Finding a crystal with the wanted elastic constant C33 among crystals that contain aluminium

Which of 13 crystals that contain aluminium has an elastic constant C33 of 86 GPa, within 6 GPa? We calculate the elastic constant C33 one candidate at a time with PBE in CP2K. The table below lists the formation energy for each candidate, taken from earlier calculations.

| candidate | formation energy (eV/atom) |
|---|---|
| AlSbP2 (R3m) | -0.092 |
| Al2CoCu (P4/mmm) | -0.403 |
| Ba2NbAlO6 (P4/mmm) | -2.859 |
| LaAlO3 (R-3c) | -3.244 |
| Al4SbAs2P (I-42m) | -0.446 |
| Li2AlPb (P4/mmm) | -0.131 |
| TaAl6W (P4/mmm) | -0.044 |
| Al4Sb3As (R3m) | -0.243 |
| Al2CuIr (P4/mmm) | -0.551 |
| GaAlSb2 (R3m) | -0.188 |
| InAlSb2 (P3m1) | -0.142 |
| Al3Co (P4/mmm) | -0.227 |
| Al4CuPt (P4/mmm) | -0.535 |

In earlier results for crystals that contain aluminium, the ones whose formation energy is higher mostly have an elastic constant C33 that is lower, so the formation energy is a useful guide here.

The first candidate is AlSbP2, and its elastic constant C33 comes out as 25 GPa.

Below the target. Al2CuIr has a lower formation energy, -0.551 eV/atom, and gives 195 GPa.

Following a straight line through the two latest results, we aim for a formation energy of about -0.257 eV/atom. That points to Al4Sb3As (-0.243 eV/atom), which gives 107 GPa.

From a straight line through the last two results, the target lies at a formation energy of about -0.169 eV/atom. The best match left is GaAlSb2, with -0.188 eV/atom, and it gives 95 GPa.

Being too high, this points towards a higher formation energy. The candidate Li2AlPb, with a formation energy of -0.131 eV/atom, gives 57 GPa.

Too low a value calls for a lower formation energy. The candidate InAlSb2, with -0.142 eV/atom, is calculated next and gives 89 GPa.

This crystal meets the requirement, which finishes the search after six runs.